Target: a band gap of 0.54 eV, within 0.10 eV. Candidates: 14 crystals that contain selenium. Method: HISS in the unnamed plane-wave code, one candidate at a time.

Earlier calculations provide the mean nearest-neighbour distance for all candidates, as listed here.

| candidate | structure | mean nearest-neighbour distance (Å) |
|---|---|---|
| Al2Au2SeS3 | C2 | 2.3084 |
| MgAg2SiSe4 | I-42m | 2.4098 |
| SnPb3Se4 | C2/m | 3.0359 |
| MgCu2SiSe4 | I-42m | 2.3550 |
| BeSe | NiAs type | 2.4429 |
| Cu2ZnSnSe4 | I-42m | 2.4492 |
| GaInAg2TeSe3 | P1 | 2.5211 |
| Cu2HgSiSe2S2 | Fmm2 | 2.2730 |
| Cu2HgSiSe4 | I-42m | 2.3671 |
| MgGaInSe4 | R3m | 2.5028 |
| Ga2TeSeS | Cc | 2.3708 |
| ZnCu2GeSe4 | I-42m | 2.3949 |
| HgCdSe2 | Cm | 2.6469 |
| Ta2Se5 | Cmmm | 2.4852 |

The choice follows a trend seen in earlier results for crystals that contain selenium. When the mean nearest-neighbour distance is larger, the band gap is mostly smaller.

First candidate: GaInAg2TeSe3. Result: 1.60 eV. The result is above the target. Next is HgCdSe2, whose mean nearest-neighbour distance is larger, at 2.6469 Å. It gives 1.03 eV. Above the target, so we move to a larger mean nearest-neighbour distance. SnPb3Se4 has 3.0359 Å and gives 0.54 eV. This crystal is the match. The search took three runs.